The question is which of 9 films that contain mercury has a surface energy of 0.198 J/m², within 0.007 J/m². The surface energy is calculated for one candidate at a time with PBEsol in GPAW 26.7.0.

For each candidate, mean nearest-neighbour distance is already known from earlier calculations and is listed here:

\begin{tabular}{lrrr}
\hline
candidate & crystal structure & film & mean nearest-neighbour distance (Å) \\
\hline
Cd2HgSe2S(100) & Imm2 & 4.3 Å & 2.514 \\
MnHgTeSe(11-20) & P3m1 & 4.4 Å & 2.522 \\
Zn2CdHgS4(010) & Cm & 5.9 Å & 2.324 \\
Cd2HgTeS2(11-20) & P3m1 & 8.6 Å & 2.531 \\
MnHgTe2(11-20) & R3m & 4.5 Å & 2.664 \\
K4HgP2(11-20) & R-3m & 11.2 Å & 2.828 \\
Cd2HgTe2S(010) & Imm2 & 6.7 Å & 2.638 \\
Hg3Te2Se(11-20) & P3m1 & 9.0 Å & 2.689 \\
MgHg2SeS2(100) & I-4m2 & 6.3 Å & 2.487 \\
\hline
\end{tabular}

Previous results on films that contain mercury were used as a guide. For these, a larger mean nearest-neighbour distance has mostly been accompanied by a lower surface energy.

The search begins with Zn2CdHgS4(010). Its surface energy comes out as 0.362 J/m². The value is too high. A candidate with a larger mean nearest-neighbour distance, Hg3Te2Se(11-20) at 2.689 Å, was calculated next and yields 0.164 J/m². From a straight line through the two most recent results, a mean nearest-neighbour distance of about 2.626 Å is expected to meet the target. Cd2HgTe2S(010), with 2.638 Å, is nearest among those left and yields 0.274 J/m². Taking the last two results as a straight line, the target corresponds to a mean nearest-neighbour distance of roughly 2.673 Å. MnHgTe2(11-20) (2.664 Å) is the nearest remaining candidate, and 0.256 J/m² is obtained for it. No crystal meeting the criterion was identified in four runs. The required mean nearest-neighbour distance is estimated to lie between 2.664 Å and 2.689 Å, judging from the results obtained and the rule followed in the search. None of the candidates not yet computed has a value in that range. The best result was recorded for Hg3Te2Se(11-20): 0.164 J/m².